At what biaxial strain in the (0001) plane does the density of states near the Fermi level of ZnRuP2 (R3m) equal 0.744 states/eV per atom to within 0.006 states/eV per atom? This is determined by PBE calculations in SIESTA 5.4.2. Structures: relaxed with PBEsol prior to these calculations. Calculations are available only at the following settings: 0, +0.8, +1.6 and +2.4 %.

At 0 % the calculation yields 0.702 states/eV per atom. With +1.6 %, the next run gives 0.779 states/eV per atom. This setting was chosen because the first run, made at the outermost available setting, gave a value below the target, which leaves settings on one side only. A straight line through the last two runs reaches the target at about +0.87 %. The nearest available setting is +0.8 %, which gives 0.741 states/eV per atom. With this result the target of 0.744 states/eV per atom is reached within the tolerance, and the search stops.